Aim: find the biaxial strain in its plane at which WMoTe2S2 (single layer) has a minimum direct gap of 1.291 eV (tolerance 0.020 eV). Method: vdW-DF-cx, run in SIESTA. Before these runs the structures were relaxed with a different method, r2SCAN. The available settings are 0, +1, +2 and +3 %. No runs are possible between or beyond them.

The first calculation, at +1 %, comes out at 1.168 eV. The value is too low, but a single run gives no direction. Tried 0 % next and got 1.281 eV. Inside the tolerance, so search finished. Total: two runs.